Goal: a longitudinal speed of sound of 5.156 km/s (tolerance 0.070 km/s) among 11 crystals that contain germanium. Method: PET-OMat-S in UPET, one candidate per run. I start from the volume per atom of the candidates, which earlier calculations have already determined. The values are listed below.

<table>
<tr><th>candidate</th><th>structure</th><th>volume per atom (Å³)</th></tr>
<tr><td>Hf5GeN8</td><td>R-3m</td><td>12.9</td></tr>
<tr><td>ZrSi3Ge2N8</td><td>R-3m</td><td>10.0</td></tr>
<tr><td>Co3GeSnS2</td><td>R-3m</td><td>14.8</td></tr>
<tr><td>GdFe2Ge2</td><td>I4/mmm</td><td>16.5</td></tr>
<tr><td>GeSnS2</td><td>P4/mmm</td><td>22.7</td></tr>
<tr><td>Pt2Ir2SiGe3</td><td>Pm</td><td>16.1</td></tr>
<tr><td>Si3Ge3PbC</td><td>R3m</td><td>20.6</td></tr>
<tr><td>Si5Ge8Sn3</td><td>Cm</td><td>24.6</td></tr>
<tr><td>HfMn3Fe3Si4Ge2</td><td>P1</td><td>13.0</td></tr>
<tr><td>NiIrSiGe</td><td>Pmc2_1</td><td>14.0</td></tr>
<tr><td>Cr12CdHgGe2</td><td>Fm-3</td><td>12.9</td></tr>
</table>

For crystals that contain germanium, earlier results show that a larger volume per atom mostly goes with a lower longitudinal speed of sound, and I choose the next candidate on that basis. I began with Cr12CdHgGe2, whose longitudinal speed of sound I calculated as 5.801 km/s. To bring the value down, I picked Co3GeSnS2, with a larger volume per atom (14.8 Å³), and got 5.135 km/s. This is the crystal the search was meant to find, and no further candidates need checking.